### Reaching a chosen band gap in Al2GeSe (I-42d) by adjusting biaxial strain in the (001) plane

Our aim is to tune the biaxial strain in the (001) plane until the band gap of Al2GeSe (I-42d) equals 1.80 eV within 0.01 eV, with every step computed using DD-r2SCANH in VASP. Before these calculations, the crystal structures had been relaxed with a different method, namely HSE06. The calculations, however, can only be carried out at -2.4, -1.6, -0.8 and 0 %, and at no other settings.

We begin at 0 %, where the calculation yields 1.93 eV. With the first setting at the end of the range giving a value that is too high, there is only one direction left in which to look. The search therefore continues with −0.8 %, which yields 1.87 eV. The linear estimate based on the two most recent runs is about −1.73 %. Since −1.6 % is the nearest setting available, we calculate there and find 1.80 eV. With this result inside the tolerance, the search stops, having taken three runs in total.